For Li2HCl (R-3m), we search for the strain along [1-100] under uniaxial stress that gives a mean nearest-neighbour distance of 2.3047 Å within 0.0020 Å, using rev-vdW-DF2 in CP2K 2026.2. Runs exist only at the following settings: 0, +1, +2 and +3 %.

We start at 0 % and obtain 2.3166 Å. A value that is too high at the outermost setting leaves only one direction open. The search therefore tries +2 % next and obtains 2.2927 Å. A straight line through the two latest runs hits the target at roughly +1.0 %. At +1 %, the nearest available setting, the result is 2.3043 Å. The target, 2.3047 Å, is reached within the tolerance, and the search stops.

The following table records all runs from this section in the order they ran.

| strain (%) | mean nearest-neighbour distance (Å) |
|---|---|
| 0 | 2.3166 |
| 2 | 2.2927 |
| 1 | 2.3043 |